Using PET-OMat-S in UPET, I searched for the biaxial strain in the (001) plane at which Pt7Ir (Cmmm) has a mean nearest-neighbour distance of 2.760 Å, to within 0.002 Å. The available runs cover -1.5, -1, -0.5 and 0 % and nothing in between.

The first run, at -1 %, gives 2.747 Å.

At this point the value was too low, and it is known that stretching a crystal usually moves its atoms apart. Following that, I tried 0 %, which gave 2.772 Å.

By a linear estimate from the last two runs, the target lies near -0.48 %. I run the closest available setting, -0.5 %, and get 2.760 Å.

That is close enough, so no further runs were needed.